Which pressure gives HfSi3C4 (P3m1) a mean nearest-neighbour distance of 1.951 Å? We accept results within 0.001 Å. The calculations use tblite 0.8.0 with GFN1-xTB. The available settings are 0, 1.5, 3 and 6 GPa. Runs at any other setting are not possible.

At 0 GPa, the first run gives 1.956 Å. From physics we know that pressure usually brings the atoms closer together. The current value is too high, so we move to 3 GPa. The result is 1.946 Å. A straight line through the last two runs reaches the target at about 1.5 GPa. The nearest available setting is 1.5 GPa. It gives 1.951 Å. It is within the tolerance. So three runs were enough to reach the target.